Finding a set work function among films that contain germanium

Aim: find which of 11 films that contain germanium has a work function of 4.48 eV, within 0.04 eV. The work function is calculated with r2SCAN in VASP, one candidate at a time.

The candidates and their mean nearest-neighbour distance, as known from earlier calculations, are as follows.

| candidate | crystal structure | film | mean nearest-neighbour distance (Å) |
|---|---|---|---|
| TiGe2(001) | Fddd | 13.1 Å | 2.6140 |
| Ca2GeSn(010) | Amm2 | 9.3 Å | 2.8959 |
| CaPd2Ge2(100) | I4/mmm | 4.3 Å | 2.5460 |
| Pd2SiGe(010) | Pmc2_1 | 18.5 Å | 2.4510 |
| Si2GeC(110) | I-42d | 5.3 Å | 1.9700 |
| TiSiGe(100) | Fdd2 | 3.7 Å | 2.4804 |
| NiRuSiGe(100) | P2_1 | 9.4 Å | 2.3877 |
| CoNiGe2(010) | Pmn2_1 | 10.6 Å | 2.3313 |
| Ni2SiGe(001) | P2_1/m | 5.7 Å | 2.2810 |
| Ta3Si5Ge(001) | C2 | 6.6 Å | 2.5910 |
| LaNi2Ge2(100) | I4/mmm | 6.2 Å | 2.4700 |

Earlier data on films that contain germanium: mean nearest-neighbour distance and work function mostly move in opposite directions. So a larger mean nearest-neighbour distance points to a smaller work function. This guides the selection. First candidate: LaNi2Ge2(100). Its work function comes out at 3.81 eV. The last result is too low, so the search moves to a smaller mean nearest-neighbour distance. Si2GeC(110) (1.9700 Å) gives 4.88 eV. The result is too high. Next is a crystal with a larger mean nearest-neighbour distance: Ni2SiGe(001), with 2.2810 Å. It gives 4.49 eV. It matches 4.48 eV within the tolerance. The search ends with this crystal.